At which biaxial strain in the (100) plane does the density of InSb (Cmcm) reach 7.141 g/cm³, within 0.020 g/cm³? Runs with MS-PBEl in VASP answer this. The available settings are -1, 0, +1 and +2 %. No other setting can be run.

The search begins at 0 %, with a result of 7.031 g/cm³. It is known that stretching a crystal usually lowers its density. Because the current value is too low, the next run used -1 % and obtained 7.142 g/cm³.

This is within the tolerance. The search is complete after two runs. Interpolating between the runs places exactly 7.141 g/cm³ near -0.99 %.